Which of these 14 crystals that contain aluminium has a formation energy of −2.873 eV/atom, within 0.100 eV/atom? We calculate the formation energy one candidate at a time, using PBEsol in the unnamed plane-wave code. The candidates and their volume per atom, as found in earlier calculations, are as follows.

```
candidate	structure	volume per atom (Å³)
Al3Ag5	Cmmm	16.0
YAlAsN	P3m1	20.0
YAlCO	P6_3mc	13.2
TiAl2Ag	I-4m2	16.0
Al2AsP	P3m1	21.6
LuSc2AlO6	P-6m2	11.8
Al2CuRh	P3m1	13.9
Al3Ga2InSb6	Pm	29.8
NbAlO4	P2_1	9.8
KNaAlGaTe4	I222	29.5
AlGa2InAs3N	Cm	20.5
Al4CoNi2Rh	Pmmm	12.0
AlGaS3	R-3	17.5
AlGa2SbP2	Imm2	22.8
```

Earlier results on crystals that contain aluminium are used here. In that group, the formation energy is mostly higher where the volume per atom is larger.

Start: Al4CoNi2Rh, with a formation energy of −0.740 eV/atom. Too high. Next is a crystal with a smaller volume per atom: NbAlO4, at 9.8 Å³. It gives −2.809 eV/atom. This crystal fits the target −2.873 eV/atom. The search ends here, after two runs.